### Tuning the mean nearest-neighbour distance of Fe2NiSi (F-43m) by varying the pressure

The aim of this part was to find the pressure at which the mean nearest-neighbour distance of Fe2NiSi (F-43m) reached 2.350 Å, within 0.003 Å. To answer this, calculations were run with PBEsol in VASP. Runs were possible only at the settings 0, 5, 10, 15 and 20 GPa, so the calculations were limited to these values.

I started at 0 GPa, which gave 2.410 Å. At this point the value was too high. From physics, pressure usually brings the atoms closer together. Following this, 5 GPa was run next and gave 2.392 Å. The last two runs, joined by a straight line, pointed to about 16.7 GPa. Since the nearest available setting was 15 GPa, the run was made there. It gave 2.362 Å. A linear estimate from the last two runs put the target at about 19.0 GPa. The closest setting available was 20 GPa, and the run there gave 2.349 Å. The result was within the tolerance, and the search ended here after four runs.